This search concerns HfSnS4 (Cmmm): which biaxial strain in the (001) plane brings its volume per atom to 22.105 Å³, within 0.030 Å³? Each run is a calculation with PBEsol in VASP. The available settings are limited to -2.4, -1.6, -0.8 and 0 %, and no runs can be made at other values.

A first run is made at 0 %. It gives 22.495 Å³. The value obtained is too high. Physically, stretching a crystal usually gives it more volume. The search accordingly proceeds to -0.8 %, with a result of 22.286 Å³. From a straight line through the last two points, about -1.49 % is expected to meet the target. The nearest setting is -1.6 %, and it gives 22.090 Å³. The target is 22.105 Å³, and this result falls within the tolerance. The search ends after three runs.